**Search over share of Zn replaced by Mg for a target entropy at 298 K in ZnSe (zinc blende)**

This section describes a search for the share of Zn replaced by Mg that brings the entropy at 298 K of ZnSe (zinc blende) to 34.0 J/(K·mol of atoms), within a tolerance of 0.2 J/(K·mol of atoms). All runs used PBEsol in VASP. The setting can take only the values 0, 25, 50, 75 and 100 %, and no other values were available for the calculations.

The search begins at 25 %, with a result of 35.6 J/(K·mol of atoms). The value is above the target. Since one run alone cannot tell us which way to go, we tried 0 % next and obtained 36.1 J/(K·mol of atoms). The last step went in the wrong direction, so the next run is on the other side, at 50 %. It gives 34.9 J/(K·mol of atoms). The last step went in the right direction but not far enough, so the next run goes further, to 75 %. It gives 34.0 J/(K·mol of atoms). With this, the target of 34.0 J/(K·mol of atoms) is met within the tolerance, and the search is finished after four runs.